## Finding the share of B replaced by Al that gives BP (zinc blende) the wanted density

The question here is at which share of B replaced by Al the density of BP (zinc blende) reaches 2.76 g/cm³, within 0.03 g/cm³. We answer it with PBEsol calculations in Quantum ESPRESSO. The available settings are 0, 33.3, 66.7 and 100 %, and no others can be run.

Our first run is at 100 %, with a result of 2.36 g/cm³. With the first run at one end of the range and its value too low, the remaining choices all lie on one side. Running 33.3 % gives 2.77 g/cm³. This is close enough to the target of 2.76 g/cm³, which ends the search after two runs. If we interpolate between the runs, the value would be exactly 2.76 g/cm³ at about 34.9 %.